We search for the pressure at which the maximum zone-centre phonon frequency without LO shift of MgO (rock salt) equals 400 cm⁻¹ within 5 cm⁻¹, using PBE in Quantum ESPRESSO 7.5. Runs can only be done at 0, 5, 10 and 20 GPa. Nothing in between is available.

We start at 0 GPa and obtain 373 cm⁻¹. Run 1 was at an end of the available range. The value was too low. The search continues on the one remaining side. Setting 10 GPa gives 428 cm⁻¹.

The linear estimate from the last two runs puts the target near 4.9 GPa. We run at 5 GPa, the closest setting, and obtain 401 cm⁻¹. This meets the tolerance, which ends the search after three runs.